Using VASP with r2SCAN, we search for the pressure at which the lattice parameter a of YScO3 (R-3c) equals 5.6246 Å to within 0.0020 Å. Calculations can be run only at the settings 0, 1.5, 3, 4.5 and 6 GPa.

We start with 0 GPa and obtain 5.6468 Å.

The result is too high. Physics helps with the next choice here: pressure usually shortens the lattice parameters. Following this, we move to 3 GPa, which gives 5.6233 Å.

This is within the tolerance, so the search ends here.

If we interpolate between the runs, the value 5.6246 Å itself lies at about 2.83 GPa.